## Tuning the minimum direct gap of Na3PS4 (P-42_1c) by adjusting the pressure

Which pressure gives Na3PS4 (P-42_1c) a minimum direct gap of 3.143 eV, within 0.010 eV? To find out, we ran HSE06@PBE calculations in GPAW at several settings. Before these calculations, all structures were relaxed with LDA. The calculations are restricted to the following settings: 0, 1.5, 3 and 6 GPa.

The first run, at 0 GPa, gives 3.209 eV. The starting setting was at one end of the range, and the value it produced is too high. This leaves only settings on one side to try. We therefore continue with 1.5 GPa, which yields 3.138 eV.

The search is therefore complete after two runs. Between the runs, the interpolated setting for exactly 3.143 eV is about 1.39 GPa.